**Finding the thickness of a film with (100) faces that gives NbW2Mo3 (C2/m) a desired mean nearest-neighbour distance**

At which thickness of a film with (100) faces does the mean nearest-neighbour distance of NbW2Mo3 (C2/m) come to 2.60 Å, within a tolerance of 0.01 Å? To answer this, a series of r2SCAN calculations was run in the unnamed code. Calculations are available only at 4.7, 9.5, 14.2 and 19 Å, so the answer can be given only in terms of these settings.

At 14.2 Å, the initial run produces 2.68 Å. Since the result is too high and the direction of change is not yet known, a second run is carried out at 9.5 Å, which yields 2.65 Å. This is closer to the target but still short of it, and the search therefore continues in the same direction at 4.7 Å, which yields 2.60 Å. With this value inside the tolerance, the search is complete, having taken three runs in total.